# Choosing one of the crystals that contain sodium by its band gap

Among 10 crystals that contain sodium, I searched for the one whose band gap is 6.9 eV, with a tolerance of 0.2 eV. I calculated the band gap for each candidate in turn using HSE06@PBE in GPAW. The atomic positions and cell shapes come from a relaxation that I had done before with PBE. The table below lists the mean atomic mass of each candidate, which was already known.

```
candidate   structure  mean atomic mass (u)
Na2Te        P6_3/mmc                  57.9
KNaF2            R-3m                  25.0
Na5Sb5P6H2         Cm                  50.6
Na2CdAu4S4       Ibam                  97.7
NaLiNbSbS6         R3                  43.7
NaLiNbPS6          R3                  34.6
NaSbTeSe          R3m                  87.8
NaLaSeO           R3m                  64.2
Na2WO4         spinel                  42.0
BaNaPdH3     P6_3/mmc                  45.0
```

Since earlier results for crystals that contain sodium show that a higher mean atomic mass mostly means a smaller band gap, I used the mean atomic mass to decide where to look next.

My first calculation was for NaSbTeSe, with a result of 1.3 eV. This was too low, so I chose a crystal with a lower mean atomic mass next: NaLiNbPS6, whose mean atomic mass is 34.6 u. It gave 1.5 eV. Since the result was below the target, I moved to a lower mean atomic mass and tried KNaF2 (25.0 u), which gave 8.1 eV. In the end, the search gave no crystal in the range I needed. My results and the search rule placed the wanted mean atomic mass between 25.0 u and 34.6 u, and none of the candidates still open to me has a value there. The nearest result I obtained belongs to KNaF2, with 8.1 eV.